For SrMgZrHfO6 (Pmm2), we search for the pressure at which the volume per atom equals 13.640 Å³ within 0.070 Å³. All runs use PET-MAD-S 1.6 in UPET. The set of possible settings consists of 0, 2, 4 and 8 GPa and nothing in between.

We begin with 8 GPa. The result is 13.465 Å³. We know that pressure lowers the volume per atom. With the current value too low, this points to 2 GPa, which yields 13.989 Å³.

The target lies between the results at 2 GPa and 8 GPa, so we run at 4 GPa, between them. It gives 13.804 Å³. We find no setting that satisfies the tolerance. The target 13.640 Å³ falls between the results of the adjacent settings 4 GPa and 8 GPa. The nearer one is 4 GPa, at 13.804 Å³, and a straight line through both results crosses the target at about 5.9 GPa.